### AgPt2IrMo4 (Pmm2): adjusting biaxial strain in the (001) plane to reach a given mean nearest-neighbour distance

This entry determines, by r2SCAN calculations in VASP 6.6.1, the biaxial strain in the (001) plane at which AgPt2IrMo4 (Pmm2) attains a mean nearest-neighbour distance of 2.764 Å within 0.002 Å. Calculations can be done at -0.75, 0, +0.75 and +1.5 % and at no other settings.

A first calculation at -0.75 % yields 2.722 Å.

So far the result is too low. It is known that stretching a crystal usually moves its atoms apart. This points me to +0.75 %, and that run gives 2.757 Å.

The direction was right but the step too short. At +1.5 %, further on, the result is 2.764 Å.

This is within the tolerance, so I stop here.